## Screening of crystals with the spinel structure for density

The search seeks, among 10 crystals with the spinel structure, one with a density of 4.112 g/cm³ to within 0.070 g/cm³, calculating each candidate in turn with PBEsol in Quantum ESPRESSO.

Each candidate's mean atomic mass, known in advance, is given below.

| candidate | mean atomic mass (u) |
|---|---|
| NaV2O4 | 27.0 |
| CaCo2Se4 | 67.7 |
| Al2NiO4 | 25.2 |
| MgIn2O4 | 45.4 |
| MgGa2O4 | 32.5 |
| Sc2MnSe4 | 65.8 |
| Ni2AgTe4 | 105.1 |
| MgAl2O4 | 20.3 |
| Fe2GeS4 | 44.7 |
| AlCo2O4 | 29.8 |

Candidates are selected according to a trend among crystals with the spinel structure: earlier results show that a higher mean atomic mass mostly goes with a higher density. Calculation begins with Sc2MnSe4, whose density is 4.643 g/cm³. To lower the result, MgIn2O4, with a lower mean atomic mass of 45.4 u, is calculated next: 5.919 g/cm³. The result for MgIn2O4 moved away from the target, against the rule of thumb, so mean atomic mass is not the only factor. To lower the result, MgAl2O4, with a lower mean atomic mass of 20.3 u, is calculated next: 3.539 g/cm³. A straight line through the last two results puts the target at a mean atomic mass of about 26.3 u. Of those left, NaV2O4 comes nearest (27.0 u) and gives 4.068 g/cm³. The search ends here, as this crystal fulfils the requirement.